**AgAuPd2 (C2/m): the pressure needed for a target lattice parameter b**

Target: a lattice parameter b of 2.7653 Å, within 0.0030 Å, for AgAuPd2 (C2/m). Setting varied: pressure. Method: vdW-DF-cx in SIESTA. Only the settings 0, 5, 10 and 15 GPa can be computed.

Run one, at 0 GPa: 2.8151 Å. The current value is too high, and pressure usually shortens the lattice parameters. This points to 10 GPa as the next setting. It gives 2.7663 Å. The result lies close enough to 2.7653 Å, within the tolerance, and the search is complete.